Finding the strain along the line at right angles to a shortest lattice vector under uniaxial stress that gives NbMoS4 (single layer) a target mean nearest-neighbour distance

At which strain along the line at right angles to a shortest lattice vector under uniaxial stress does the mean nearest-neighbour distance of NbMoS4 (single layer) come to 2.444 Å, within 0.001 Å? Calculations with PW91 in VASP answer the question. For this question, the data set offers runs at 0, +1, +2 and +3 % and nowhere else.

The first run, at 0 %, gives 2.435 Å. Because the value is too low and stretching a crystal usually moves its atoms apart, the search chooses +2 % next. That run returns 2.441 Å. A linear estimate from the last two runs puts the target near +3.0 %. We run at +3 %, the closest setting available, and obtain 2.444 Å. This value falls within the tolerance of the target, so the search ends here after three runs.